A volume per atom of 12.90 Å³, within 0.10 Å³, is sought among 10 crystals of three elements. The volume per atom of each candidate is obtained separately from a TM calculation in VASP.

The mean atomic mass of every candidate is already known and is listed below.

| candidate | structure | mean atomic mass (u) |
|---|---|---|
| CaGeO3 | R-3 | 32.1 |
| TaMo2N3 | R32 | 69.1 |
| MgTiN2 | R-3m | 25.0 |
| LiAlC | half-Heusler | 15.3 |
| YCuO3 | cubic perovskite | 40.1 |
| LiNbO3 | R3c | 29.6 |
| NbAlCo2 | Heusler | 59.4 |
| SrRuO3 | cubic perovskite | 47.3 |
| NbInO4 | P2/c | 45.3 |
| MgCN2 | R-3m | 16.1 |

Within crystals of three elements, previous results suggest that a higher mean atomic mass usually comes with a larger volume per atom, so the mean atomic mass serves as a guide.

The crystal NbInO4 comes first, and its volume per atom turns out to be 12.17 Å³.

To bring the result up, a crystal with a higher mean atomic mass is needed, and NbAlCo2, with a mean atomic mass of 59.4 u, gives 12.91 Å³.

The value is close enough to the target of 12.90 Å³, so the search ends with this crystal.